Here is our question. At which biaxial strain in the (010) plane does the strain normal to the plane of Sr3ZrSn2O9 (Cmmm) reach −0.7 %, within 0.1 %? We answer it with rigid-ion Morse calculations in LAMMPS. Only the following settings can be chosen for a run: -2, -1, +1 and +2 %.

At −1 %, the first calculation yields 0.7 %.

The current value is too high. Here the physics helps, since a crystal that is stretched in a plane usually gets thinner across it. The next setting is therefore +1 %. It gives −0.7 %.

This result is within the tolerance. No more runs are needed.